## Biaxial strain in the (001) plane needed for a chosen volume per atom in Si4GeC3 (P-43m)

Target: a volume per atom of 12.75 Å³ for Si4GeC3 (P-43m), within 0.02 Å³. I vary the biaxial strain in the (001) plane and calculate with PBEsol, using VASP. I have no settings other than 0, +1, +2 and +3 % to work with.

I start at 0 %. It gives 12.60 Å³.

The value so far is too low. Since stretching a crystal usually gives it more volume, I moved to +1 %, which gave 12.75 Å³. That meets the target of 12.75 Å³, and I end the search.